At which strain along [001] under uniaxial stress does the band gap of GaInO3 (Cm) reach 1.746 eV, within 0.005 eV? We answer this with calculations using rSCAN in VASP. The geometry of each crystal comes from an earlier relaxation with PBEsol, a separate method. Runs are available at 0, +1, +2 and +3 % and at no other settings.

We start at +1 % and get 1.804 eV. That is too high. With one run we cannot yet tell which way to go, so we try +3 % next and get 1.744 eV. This is within the tolerance of the target, so the search ends here after two runs. Interpolated between the runs, the setting for exactly 1.746 eV is about +2.93 %.